We search 10 crystals of space group Fm-3m that contain molybdenum for a crystal whose elastic constant C12 is 49.53 GPa to within 5.00 GPa. Each candidate is calculated separately with PET-OMat-S, using UPET.

From earlier calculations we already know the volume per atom of every candidate, as the following table shows.

| candidate | volume per atom (Å³) |
|---|---|
| AlMo3 | 15.51 |
| NiMoPb2O6 | 12.82 |
| Zn6Mo | 16.42 |
| CrMoTe6 | 38.25 |
| Au7Mo | 17.94 |
| Li7Mo | 17.97 |
| VMo3 | 15.15 |
| Cd6Mo | 22.12 |
| NbMo3 | 16.33 |
| Hg6Mo | 22.98 |

The choice is guided by earlier results for crystals of space group Fm-3m that contain molybdenum, in which a larger volume per atom mostly goes with a lower elastic constant C12. The first candidate is AlMo3, and its elastic constant C12 comes out as 195.31 GPa. The result lies above the target, so we pick CrMoTe6, whose volume per atom of 38.25 Å³ is larger. Its result is 21.33 GPa. The value is too low. Cd6Mo, whose volume per atom is smaller at 22.12 Å³, comes next and gives 52.50 GPa. This crystal meets the target within the tolerance, and no further candidates need to be checked.